Which of the single layers has the wanted electron affinity?

To find which of 14 single layers has an electron affinity of 5.2 eV within 0.1 eV, we run PBE calculations in CP2K, one candidate at a time. The table below summarizes what earlier calculations give for the band gap of each candidate.

| candidate | band gap (eV) |
|---|---|
| TiSn2Se6 | 0.00 |
| PbSe | 1.25 |
| MgSnO2 | 2.24 |
| GeSnS4 | 0.99 |
| NiPS3 | 0.16 |
| MnBiSbTe4 | 0.57 |
| NbIBrO | 0.89 |
| CrPSe4 | 0.24 |
| ZnO | 0.73 |
| GaN | 2.11 |
| CrPO4 | 1.88 |
| W3Te2Se4 | 1.35 |
| AgPb4ClO4 | 2.74 |
| BiTeCl | 1.74 |

Looking at earlier results for single layers, a larger band gap usually comes with a smaller electron affinity. The search makes use of this.

The first candidate is PbSe, with an electron affinity of 3.3 eV.

The value falls short, so we move to TiSn2Se6, with a smaller band gap of 0.00 eV, and obtain 5.9 eV.

From a linear estimate based on the last two results, the target lies at a band gap of about 0.34 eV. Among those left, CrPSe4 is nearest (0.24 eV) and gives 5.1 eV.

So this crystal is the one sought, found in three runs.